### Which of the crystals that contain gallium has the band gap we need

This search covers 13 crystals that contain gallium and looks for a band gap of 0.432 eV within 0.080 eV, using PBEsol as implemented in VASP for one candidate after another. Before these calculations, all structures had been relaxed with PBE. The table below lists the mean atomic mass of each candidate, which is already known.

| candidate | structure | mean atomic mass (u) |
|---|---|---|
| AlGa2As3 | P3m1 | 65.20 |
| Zn2GaIn3O8 | Cm | 48.07 |
| Ga3In2P5 | C2 | 59.37 |
| Ga2TeSe | Fmmm | 86.50 |
| GaIn3Te4 | I422 | 115.57 |
| YSc4Ga2InN8 | C222 | 39.69 |
| Al3GaB2N6 | Cm | 21.36 |
| Sc2AlGaN4 | Pmm2 | 30.33 |
| AlGa4In3Sb8 | Pm | 101.53 |
| AlGaAsN | R3m | 46.41 |
| GaInSbAs | P3m1 | 95.31 |
| GaInO3 | R32 | 46.51 |
| Al2GaInO6 | Cm | 33.45 |

Among crystals that contain gallium, a higher mean atomic mass mostly goes with a smaller band gap, according to earlier results. This tells us where to look first. First up is Al2GaInO6, with a result of 2.077 eV. To bring the value down we choose a higher mean atomic mass: AlGa2As3 has 65.20 u and gives 0.412 eV. The result lies within the tolerance, so this crystal is the one we wanted.